Which of 12 crystals that contain arsenic has a volume per atom of 16.5 Å³, within 0.4 Å³? The volume per atom is calculated with r2SCAN in VASP, one candidate at a time. The known mean atomic masses of the candidates are listed below.

```
candidate          mean atomic mass (u)
InBSbAs (R3m)                     80.58
Zr4GeAs7 (Pm)                     80.17
Cd2SiSnAs4 (Aem2)                 83.91
AlGa5Sb2As4 (P1)                  76.57
GaIn3AsN3 (Pm)                    66.39
Al3In2As4P (Imm2)                 64.12
Ga8As5P3 (Amm2)                   64.08
In4As3P (P-43m)                   89.38
GaIn4As5 (Cm)                     90.36
ScTaAlAs (Pmmn)                   81.95
NiAs2 (fluorite)                  69.51
Ce2GaSb4As (I4mm)                113.99
```

In crystals that contain arsenic, as earlier results show, the volume per atom mostly rises with the mean atomic mass: a higher mean atomic mass goes with a larger volume per atom. This guides the search. The first candidate is Zr4GeAs7. Its volume per atom comes out as 19.1 Å³. The value lies above the target, so the next candidate needs a lower mean atomic mass. NiAs2, with 69.51 u, gives 16.4 Å³. That matches the target of 16.5 Å³, so this is the crystal sought. The search stops here.